**SnAs (rock salt): finding the right pressure for a target change in volume per atom**

What pressure puts the change in volume per atom of SnAs (rock salt) at -2.7 %? Within 0.2 % is good enough. We try settings one by one with PET-OMAD-S in UPET 0.3.1. Runs are possible at 1, 2, 3 and 4 GPa. That's the full list.

Start with 4 GPa. It comes out at -5.0 %. Too low at the extreme setting. So we can drop that end and look only the other way. 3 GPa is next. The result is -3.9 %. Put a straight line through those two points. The target sits at roughly 1.9 GPa. We run 2 GPa, the nearest setting, and get -2.7 %. This one is within the tolerance. So we are finished. It took three runs.

Let's put all the runs in one table, first to last.

| pressure (GPa) | change in volume (%) |
|---|---|
| 4 | -5.0 |
| 3 | -3.9 |
| 2 | -2.7 |